The formation energy of crystals of space group P2/m and the search for a target value

Search over 11 crystals of space group P2/m for a formation energy of -1.19 eV/atom within 0.05 eV/atom. Method: PET-OMat-S in UPET, one candidate per run. Each candidate's mean nearest-neighbour distance, taken from earlier calculations, is listed below.

\begin{tabular}{lr}
\hline
candidate & mean nearest-neighbour distance (Å) \\
\hline
MnFe2CoPd2 & 2.5222 \\
AlCo2Ag3 & 2.5944 \\
Zr2HfTiN4 & 2.2193 \\
CoNi2Pt3 & 2.6361 \\
MnReS4 & 2.2740 \\
Nb6CN5 & 2.1952 \\
Mn3Co2Ni4Pt3 & 2.5925 \\
Ta8NbWC10 & 2.2267 \\
HfNb2VN4 & 2.1744 \\
TiNb5Co8Ag2 & 2.5136 \\
NiCu & 2.4935 \\
\hline
\end{tabular}

Among crystals of space group P2/m, a larger mean nearest-neighbour distance has mostly gone with a higher formation energy in earlier results, and the choice follows this.

TiNb5Co8Ag2 comes first and yields -0.04 eV/atom. To come down, the search turns to a smaller mean nearest-neighbour distance: HfNb2VN4 (mean nearest-neighbour distance 2.1744 Å) yields -1.17 eV/atom. So this crystal is the one sought.